Which of the crystals of space group R3m has the wanted density of states near the Fermi level

We search among 9 crystals of space group R3m for one with a density of states near the Fermi level of 0.34 states/eV per atom within 0.02 states/eV per atom, computing one candidate after the other with BLYP in SIESTA. Before these calculations, PBEsol relaxes the crystal structures. We start from the known mean atomic mass of all candidates:

```
candidate   mean atomic mass (u)
TiTaCN                     63.71
NiCuTeSe                   82.20
AlB3Sb2N2                  41.37
ZrHf2Nb2N5                 70.41
ScGaCuO4                   34.60
Ti2NbVN4                   36.95
SnGeSiC                    57.86
CoIr2Ru2                  129.10
AlB3As2N2                  29.66
```

Among crystals of space group R3m, a higher mean atomic mass mostly goes with a higher density of states near the Fermi level, according to earlier results. This guides our choice of candidates.

1. A first calculation for AlB3As2N2 yields 0.02 states/eV per atom.
2. The result falls short of the target. Next comes SnGeSiC, whose mean atomic mass is higher at 57.86 u, and it yields 0.03 states/eV per atom.
3. The value lies below the target, so the next candidate has a higher mean atomic mass: ZrHf2Nb2N5 at 70.41 u, giving 0.34 states/eV per atom.

The result satisfies the target 0.34 states/eV per atom, so the search ends here. It takes three runs.